### Finding a crystal with a wanted mean nearest-neighbour distance among crystals that contain chromium

Among 11 crystals that contain chromium, which reaches a mean nearest-neighbour distance of 2.741 Å to within 0.020 Å? Calculations with VASP 6.6.1 at the PBE level, one crystal at a time, decide it. Each candidate with its known mean atomic mass:

| candidate | mean atomic mass (u) |
|---|---|
| ZrCr3B2 (P6/mmm) | 44.81 |
| Ta3Cr3W2N4 (P4mm) | 93.55 |
| ZrCr3N4 (R-3m) | 37.91 |
| VCr2Te4 (C2/m) | 95.05 |
| NbCrC (P3m1) | 52.30 |
| Cr2MoSi (Ama2) | 57.01 |
| HfCrN2 (Imm2) | 64.62 |
| NbCrWSi6 (I4mm) | 55.25 |
| CrAuSe2 (P-3m1) | 101.73 |
| Ta2NbCrP4 (Pmn2_1) | 78.84 |
| Cr2Te3 (R-3) | 97.36 |

Earlier results for crystals that contain chromium show that those with a higher mean atomic mass mostly have a larger mean nearest-neighbour distance, which guides the choice.

1. For ZrCr3B2, the first candidate, the result is 2.294 Å.
2. Since the value is too low, we pick Ta2NbCrP4 with its higher mean atomic mass (78.84 u) and obtain 2.459 Å.
3. Too low. Next is Cr2Te3, with the higher mean atomic mass of 97.36 u, giving 2.730 Å.

This lies close enough to the target of 2.741 Å, which makes this crystal the answer.